# Finding the pressure that gives LiVSe2 (R-3m) a chosen lattice parameter a

Here the lattice parameter a of LiVSe2 (R-3m) should come out at 3.584 Å, within 0.005 Å. The unknown is the pressure. We search for it with PBEsol runs in GPAW 26.7.0. Runs are only possible at 0, 2, 4 and 6 GPa.

The first run is at 0 GPa. It gives 3.645 Å.

So far the value is too high. Since pressure usually shortens the lattice parameters, the search moves to 4 GPa. The result is 3.583 Å. The result falls within the tolerance. No further runs are needed.